To determine at which share of Cd replaced by Hg the lattice parameter a of CdTe (zinc blende) comes to 6.5715 Å (within 0.0010 Å), we performed a series of PET-MAD-S 1.6 calculations with UPET. Runs can be carried out only at 0, 25, 50, 75 and 100 %, with no intermediate settings.

The first run, at 25 %, gives 6.5599 Å.

With the value below the target and only one point available, we added a run at 75 %, which yields 6.5712 Å. With this result inside the tolerance, the search stops, having taken two runs in total.